Na2TiMoO6 (R3) and the biaxial strain in the (0001) plane needed for a target mean nearest-neighbour distance

This search asks which biaxial strain in the (0001) plane gives Na2TiMoO6 (R3) a mean nearest-neighbour distance of 1.9218 Å, to within 0.0030 Å. Each step is a PBEsol calculation in VASP. Each candidate setting must come from this list: -3, -1.5, 0, +1.5 and +3 %.

The first run, at +3 %, gives 1.9732 Å. So far the result is too high, and physics points the way: stretching a crystal usually moves its atoms apart. The search therefore tries 0 % and obtains 1.9444 Å. A linear estimate from the last two results points to about -2.4 %. We run the closest setting, -3 %, and get 1.9152 Å. The target sits somewhere between -3 % and 0 %. A run at -1.5 % returns 1.9297 Å. Between -3 % and -1.5 %, which are adjacent settings, the result passes through 1.9218 Å somewhere, but neither setting lands close enough. -3 % gets nearest, at 1.9152 Å. A straight-line estimate places the crossing at about -2.3 %.